### Matching a required effective hole mass within crystals that contain arsenic

Of 12 crystals that contain arsenic, which reaches an effective hole mass of 0.075 mₑ, within 0.010 mₑ? Calculations with PBEsol in Quantum ESPRESSO answer this, one candidate at a time. The table gives the band gap of every candidate from earlier calculations.

```
candidate     structure  band gap (eV)
Al3InAs4             Pm            1.1
Al3Ga2Sb2As3         Cm            0.8
ZnSiAs2           I-42d            1.0
Al5As3P2           Imm2            1.3
Al2In2Sb3As        Pmm2            0.3
Al3Ga3As4P2        P3m1            1.0
BaMg2As2          P-3m1            1.0
AlGa3InAs5         Imm2            0.4
AlGa5As3P3         Pmm2            1.2
Na6SbAsO8           P23            2.6
Al2Ga2As3P           Cm            1.0
Al4AsP3           P-43m            1.2
```

Within crystals that contain arsenic, earlier results show band gap and effective hole mass mostly rising together, a larger band gap with a larger effective hole mass. This guides the search. The search starts with Na6SbAsO8, which gives 3.979 mₑ. This is too high, so the next candidate has a smaller band gap: AlGa3InAs5, with 0.4 eV. It gives 0.071 mₑ. After two runs, AlGa3InAs5 meets the target with 0.071 mₑ.